For Sc2Si2O7 (C2/m), we search for the biaxial strain in the (001) plane that yields a volume per atom of 11.28 Å³ within 0.02 Å³, running rigid-ion Morse calculations in LAMMPS. Runs are available at -3, -2, -1 and 0 % and at no other settings.

At 0 %, the first calculation yields 11.66 Å³. The value so far is too high. Since stretching a crystal usually gives it more volume, the search moves to −2 %, which gives 11.41 Å³. A straight line through the last two runs reaches the target at about −3.0 %. The nearest available setting is −3 %, and it gives 11.28 Å³. This is within the tolerance of the target value, so the search ends.